Volume per atom of MoSiC2 (R3m) as a function of biaxial strain in the (10-10) plane

The task is to locate the biaxial strain in the (10-10) plane for which the volume per atom of MoSiC2 (R3m) equals 12.09 Å³, with a tolerance of 0.04 Å³. All runs use PBE in VASP. Runs can be carried out at -2.4, -1.2, 0, +1.2 and +2.4 %, and at no other settings.

The first run, at −2.4 %, gives 11.40 Å³. Given that stretching a crystal usually gives it more volume, and that the present value is too low, the setting −1.2 % follows. Its result is 11.56 Å³. According to a linear estimate from the last two runs, the target lies at about +2.8 %. A run at the nearest available setting, +2.4 %, gives 12.11 Å³. After three runs, the setting +2.4 % yields 12.11 Å³, which meets the target of 12.09 Å³.

The runs described above are listed below in the order in which they were carried out.

```
strain (%)	volume per atom (Å³)
-2.4	11.40
-1.2	11.56
2.4	12.11
```